### Finding the biaxial strain in the (001) plane that gives Sr2HfTiO6 (Amm2) a chosen mean nearest-neighbour distance

Using SevenNet-0 in SevenNet 0.13.0, I searched for the biaxial strain in the (001) plane at which Sr2HfTiO6 (Amm2) has a mean nearest-neighbour distance of 2.078 Å, with a tolerance of 0.001 Å. In practice, runs were possible at the following settings and no others: -2, -1, 0, +1 and +2 %.

A first run was made at 0 %, and the result is 2.090 Å. It is known that stretching a crystal usually moves its atoms apart. As the result up to this point was too high, this pointed towards -1 %, which gave 2.085 Å. A linear estimate based on the last two runs gives about -2.4 %. The nearest available setting is -2 %, and there the result is 2.079 Å. The result is within the tolerance of the target, so the search finished after three runs.